Looking for the right density among crystals of space group Cm

Which of 9 crystals of space group Cm has a density of 7.541 g/cm³, within 0.100 g/cm³? To find out, we calculate the density with PBE in GPAW, one candidate at a time.

Each candidate's mean atomic mass is known in advance, as the table shows:

```
candidate,mean atomic mass (u)
Sb5As3,104.20
HfIn2GeO7,53.89
Si6GeC5,25.10
Si2GeC,35.20
Li4Cu3Au3Ge2,79.55
Pb6Te2Se3S,147.28
Zn6TeSO4,51.33
SiGe2Pb,95.14
Al3Ga3BiSb3As2,84.52
```

Past results for crystals of space group Cm point the way, since a higher mean atomic mass in these crystals has mostly come with a higher density.

Si6GeC5 goes first, and its density comes out at 3.474 g/cm³.

The value lies below the target. A crystal with a higher mean atomic mass should help, so Sb5As3 (104.20 u) is next, giving 6.020 g/cm³.

That falls short of the target, which points to a higher mean atomic mass. The choice is Pb6Te2Se3S, with a mean atomic mass of 147.28 u, and it comes out at 7.489 g/cm³.

This is the crystal we were looking for.